**Finding the biaxial strain in the (100) plane that gives MgZnCd2O4 (Pm) a target band gap**

The task is to find the biaxial strain in the (100) plane at which MgZnCd2O4 (Pm) has a band gap of 0.469 eV, within 0.005 eV. Calculations with PBEsol in VASP provide the answer. You can run the calculation only at -1.6, -0.8, 0, +0.8 and +1.6 %.

You start at 0 % and obtain 0.488 eV. That is too high, and one run does not show which way to go, so the second run uses +1.6 %. It gives 0.540 eV. A linear estimate from the last two runs points to about −0.58 %. You take the closest setting, −0.8 %, and get 0.468 eV. With this result the search is complete.